This search looks for a maximum zone-centre phonon frequency without LO shift of 380.2 cm⁻¹, within 20.0 cm⁻¹, among 9 crystals of space group I4/mmm. Each candidate is calculated in turn, using r2SCAN in the unnamed plane-wave code. For all candidates, the mean atomic mass is known in advance:

| candidate | mean atomic mass (u) |
|---|---|
| TiIr3 | 156 |
| PtRhRu2 | 125 |
| ZrHf2C3 | 81 |
| ZrSi2 | 49 |
| Ti2Cd | 69 |
| MnCo5Ni2 | 58 |
| Sr2SiO4 | 38 |
| CoAuSn | 125 |
| K2Na3F5 | 24 |

In earlier results for crystals of space group I4/mmm, the mean atomic mass and the maximum zone-centre phonon frequency without LO shift mostly move in opposite directions. A higher mean atomic mass points to a lower maximum zone-centre phonon frequency without LO shift. This guides the search.

1. First candidate: PtRhRu2. Result: 219.8 cm⁻¹.
2. This is too low. So a crystal with a lower mean atomic mass is next: Ti2Cd, with 69 u. It gives 281.3 cm⁻¹.
3. This falls short. The next candidate, ZrSi2, has a lower mean atomic mass of 49 u. Its result is 289.3 cm⁻¹.
4. Too low. We pick a candidate with a lower mean atomic mass, K2Na3F5 (24 u). The result is 372.0 cm⁻¹.

This is the one that was looked for. The search stops after four runs.